Tuning the minimum direct gap of WMoTe4 (single layer) by biaxial strain in its plane

At which biaxial strain in its plane does the minimum direct gap of WMoTe4 (single layer) reach 1.604 eV, within 0.010 eV? We answer this with calculations using HSE06@PBE in GPAW. The crystal structures were relaxed beforehand with a different method, PBEsol. Runs can be done at 0, +0.5, +1 and +2 %, and at no other setting.

Starting at 0 %, the calculation gives 1.649 eV. The result of the first run, made at the edge of the range of settings, was above the target. This leaves settings on one side only. Of these, +0.5 % is run next, with the result 1.602 eV. This result is within the tolerance, and the search ends after two runs. An interpolation between the runs places exactly 1.604 eV at about +0.479 %.